In this example we wanted to know at which strain along [010] under uniaxial stress the density of Ta2FeBiO8 (Cm) reached 8.03 g/cm³, within 0.01 g/cm³. We answered this with PET-OMat-S calculations in UPET. We could only run calculations at -1, 0, +1 and +2 %, so we limited the search to these settings.

The first run, at 0 %, gave 8.00 g/cm³.

At this point the value was too low. We knew that stretching a crystal usually lowers its density, so we chose -1 % as the next setting, on the side that this pointed to. It gave 8.03 g/cm³.

That result fell within the tolerance of the target, and we ended the search after two runs.